On locating a prescribed ionisation energy among films with (001) faces

The following question is considered: which of 10 films with (001) faces has an ionisation energy of 5.71 eV, within 0.10 eV? The ionisation energy is obtained with HSE06@PBE in GPAW 26.7.0, one candidate after another. Prior to these calculations, the structures had been relaxed with r2SCAN. Values of the band gap are available from earlier calculations for all candidates and are summarised in the following table.

| candidate | crystal structure | film | band gap (eV) |
|---|---|---|---|
| NaBF4(001) | Cmcm | 13.8 Å | 10.07 |
| InI(001) | Cmcm | 7.0 Å | 2.52 |
| YNbO4(001) | P2/c | 7.9 Å | 5.62 |
| Al4GeO8(001) | C2/m | 7.6 Å | 3.70 |
| Na3SbS4(001) | I-43m | 17.8 Å | 3.10 |
| HfSe2(001) | P2_1/c | 6.6 Å | 2.27 |
| Sr2PdO3(001) | Immm | 19.1 Å | 1.95 |
| Si(001) | diamond | 6.8 Å, H-capped | 2.41 |
| CsI3(001) | Pnma | 5.0 Å | 3.02 |
| SrSnTe2(001) | – | 13 Å, Sn at the surface | 1.08 |

Earlier results for films with (001) faces show that those with a larger band gap mostly have a higher ionisation energy. This is used to guide the choice of candidates.

1. The first candidate is Na3SbS4(001), for which an ionisation energy of 6.90 eV is obtained.
2. To lower the result, a crystal with a smaller band gap is required, and Sr2PdO3(001), with 1.95 eV, is selected. It gives 4.03 eV.
3. A straight line through the last two results places the target at a band gap of about 2.62 eV. Of the candidates left, InI(001) comes nearest, with 2.52 eV, and it gives 5.69 eV.

Since this value lies within the tolerance, the crystal is identified as the one that was sought, three runs having been made in all.